The search here runs through 14 films that contain aluminium, looking for an ionisation energy of 4.97 eV within 0.10 eV. Each candidate is calculated in turn with PBEsol, using Quantum ESPRESSO 7.5. Previous calculations supply the band gap for all of the candidates, collected here.

```
candidate           crystal structure    film  band gap (eV)
AlBPN(11-20)                      R3m   7.9 Å           0.88
Al3Cu2AgO6(100)                  C2/m  19.4 Å           0.55
La2AlGaO6(100)                   I4/m   5.4 Å           3.32
Al4GaSb2As3(11-20)                R3m   4.2 Å           1.55
MgAlGaO4(11-20)                   R3m   7.9 Å           2.51
NbAlO4(010)                  P2_12_12   9.9 Å           2.38
Al3Ga2Sb4As(11-20)                R3m   8.6 Å           0.67
AlGa2AsP2(11-20)                 P3m1   3.9 Å           1.80
ScAlO3(100)                      C2/m  18.5 Å           4.20
Sc2AlN3(100)                   Cmc2_1  16.0 Å           0.93
AlIn2P3(010)                       Cc  18.2 Å           1.11
ScAlN2(001)                  I4_1/amd   8.4 Å           1.25
Al3SbAsP(010)                      Cm   6.1 Å           0.15
AlInTeC(11-20)                    R3m   5.8 Å           0.36
```

A useful pattern holds for films that contain aluminium in earlier results: a larger band gap mostly comes with a higher ionisation energy.

To begin, NbAlO4(010) is calculated. Its ionisation energy is 6.61 eV.

Above the target, then. Next in line is AlInTeC(11-20), chosen for its smaller band gap of 0.36 eV, and it gives 4.72 eV.

The last two points suggest, along a straight line, a band gap near 0.63 eV. Among those left, Al3Ga2Sb4As(11-20) is closest at 0.67 eV, and its result is 4.83 eV.

Joining the last two results with a straight line points to a band gap of roughly 1.06 eV. That makes AlIn2P3(010), with 1.11 eV, the next choice. It returns 5.39 eV.

A linear estimate aims at a band gap of about 0.78 eV, and AlBPN(11-20), at 0.88 eV, is the nearest candidate remaining. It gives 5.17 eV.

After five runs, the search ends without a match. Judging by the results so far and the rule that steered the search, the crystal being sought should have a band gap between 0.67 eV and 0.88 eV, yet none of the untried candidates falls in that range. The nearest result came from Al3Ga2Sb4As(11-20), at 4.83 eV.